The aim is to find, among 9 films that contain selenium, one with a density of states near the Fermi level of 0.44 states/eV per atom to within 0.01 states/eV per atom. Each candidate is calculated in turn with LDA in GPAW.

Earlier calculations give the mean nearest-neighbour distance of each candidate:

```
candidate        crystal structure    film  mean nearest-neighbour distance (Å)
ScCoTeSe(11-20)               P3m1   5.5 Å                                 2.41
Pt2TeSeS2(010)                  Cm   7.5 Å                                 2.38
MnSe(001)                rock salt   5.1 Å                                 2.49
PdSe2(100)                    Pa-3  12.4 Å                                 2.45
NiSe(10-10)              NiAs type   6.3 Å                                 2.38
SeS(001)                    P4/mmm  11.0 Å                                 2.52
Pt3Se4S2(010)                   Cm   7.4 Å                                 2.36
AuSe(010)                     C2/m   5.6 Å                                 2.45
CdSe(110)                rock salt   9.9 Å                                 2.70
```

The choice is guided by earlier results for films that contain selenium: where the mean nearest-neighbour distance is larger, the density of states near the Fermi level is mostly lower.

1. We begin with NiSe(10-10), which gives 0.69 states/eV per atom.
2. To bring the value down, the next candidate has a larger mean nearest-neighbour distance. This is SeS(001) at 2.52 Å, giving 0.43 states/eV per atom.

This crystal falls within the tolerance and is therefore the match. The search took two runs.